Search over pressure for a chosen band gap of ScInN2 (P4/mmm)

Target: a band gap of 0.442 eV for ScInN2 (P4/mmm), within 0.008 eV. Calculations with PBE in VASP 6.6.1 search over pressure. The search is limited to runs at 0, 1.5, 3 and 4.5 GPa.

Run one: 0 GPa, with 0.386 eV. The first run used the extreme setting and gave a value that is too low, so only settings on one side remain. The next is 3 GPa, which gives 0.497 eV. A linear estimate from the last two runs puts the target near 1.5 GPa. The closest setting, 1.5 GPa, yields 0.442 eV. This is within tolerance of the target, 0.442 eV, and the search ends after three runs.